### Finding a chosen mean nearest-neighbour distance in one of the crystals of space group Immm

The task is to find a crystal with a mean nearest-neighbour distance of 2.6762 Å, within 0.0300 Å, among 12 crystals of space group Immm. Calculations run one by one with PBEsol in VASP 6.6.1. Known mean atomic mass of each candidate:

| candidate | mean atomic mass (u) |
|---|---|
| Cs3HF2 | 72.96 |
| Li2TiO3 | 18.29 |
| ScHfB4 | 44.45 |
| GaIn2As2P | 80.03 |
| CuBiO2 | 76.13 |
| Ta2Nb3P5 | 79.55 |
| Lu2TaNbO8 | 62.65 |
| Zr3Ti2N5 | 43.94 |
| HfNb4N5 | 62.01 |
| CdPb2Se2S | 119.47 |
| NbCr4N5 | 37.09 |
| Y2Sc3N5 | 38.27 |

Guide for this search: among crystals of space group Immm, those with a higher mean atomic mass mostly have a larger mean nearest-neighbour distance. This comes from earlier results. HfNb4N5 is calculated first. It gives 2.1803 Å. Too low. So the next pick has a higher mean atomic mass. GaIn2As2P, with 80.03 u, gives 2.6683 Å. This is the crystal the search was for. The search ends.